The target is a bulk modulus of 65 GPa, with a tolerance of 2 GPa, and the candidates are 16 crystals that contain tellurium. Their bulk modulus is calculated individually with MACE-MPA-0 in MACE 0.3.16. Values of the mean nearest-neighbour distance are available for every candidate from prior calculations. They are given in the table.

```json
[
  {"candidate": "Zn6TeSe2S3", "structure": "P3m1", "mean nearest-neighbour distance (Å)": 2.411},
  {"candidate": "ZnBe3Te2S2", "structure": "R3m", "mean nearest-neighbour distance (Å)": 2.306},
  {"candidate": "Mg2Zn2TeSe3", "structure": "R3m", "mean nearest-neighbour distance (Å)": 2.567},
  {"candidate": "MgCr4Te8", "structure": "R-3m", "mean nearest-neighbour distance (Å)": 2.744},
  {"candidate": "TlAgTe", "structure": "Pnma", "mean nearest-neighbour distance (Å)": 3.039},
  {"candidate": "Pb4TeSe2S", "structure": "I4/mmm", "mean nearest-neighbour distance (Å)": 3.065},
  {"candidate": "LiLu4AlTe8", "structure": "F-43m", "mean nearest-neighbour distance (Å)": 2.796},
  {"candidate": "MnCdTe2", "structure": "C2/m", "mean nearest-neighbour distance (Å)": 2.941},
  {"candidate": "Zn2TeSe", "structure": "R-3m", "mean nearest-neighbour distance (Å)": 2.747},
  {"candidate": "Mg3Zn4CdTe8", "structure": "Pm", "mean nearest-neighbour distance (Å)": 2.733},
  {"candidate": "V2TeSe", "structure": "C2/m", "mean nearest-neighbour distance (Å)": 2.561},
  {"candidate": "CsRbCa2Y2Te6", "structure": "Amm2", "mean nearest-neighbour distance (Å)": 3.141},
  {"candidate": "Pb5Te4Se", "structure": "R-3m", "mean nearest-neighbour distance (Å)": 3.237},
  {"candidate": "IrMoTe2Se2", "structure": "P2/m", "mean nearest-neighbour distance (Å)": 2.573},
  {"candidate": "RbYTeO", "structure": "Pmm2", "mean nearest-neighbour distance (Å)": 2.587},
  {"candidate": "Rb2Pd3Te4", "structure": "Fddd", "mean nearest-neighbour distance (Å)": 2.919}
]
```

For crystals that contain tellurium, previous calculations indicate that the bulk modulus is mostly lower where the mean nearest-neighbour distance is larger. The candidates are selected on this basis.

The first calculation, for Mg2Zn2TeSe3, yields a bulk modulus of 45 GPa.

The result falls short of the target. The next candidate is therefore Zn6TeSe2S3, whose mean nearest-neighbour distance is smaller at 2.411 Å. Its result is 57 GPa.

By a linear estimate, the target corresponds to a mean nearest-neighbour distance of about 2.307 Å. The candidate nearest to this, ZnBe3Te2S2 at 2.306 Å, yields 65 GPa.

The crystal sought has thereby been found, after three runs in total.